For TiCoSb (half-Heusler) I wanted the biaxial strain in the (111) plane at which the strain normal to the plane reaches 0.95 %, within 0.20 %. I searched for it with PBE calculations in VASP. The available settings are -2.4, -1.2, +1.2 and +2.4 %. No runs are possible between or beyond these values.

The first run, at -2.4 %, gave 2.13 %. The current value is too high. A crystal that is stretched in a plane usually gets thinner across it, so I chose +1.2 % as the next setting. It gave -0.96 %.

The last two runs put the target at about -1.0 % on a straight line. At -1.2 %, the nearest available setting, I got 1.03 %. Since this lies within the tolerance, no further runs were needed. The search took three runs in total.

All runs mentioned so far are listed below in the order in which they were run.

| strain (%) | normal strain (%) |
|---|---|
| -2.4 | 2.13 |
| 1.2 | -0.96 |
| -1.2 | 1.03 |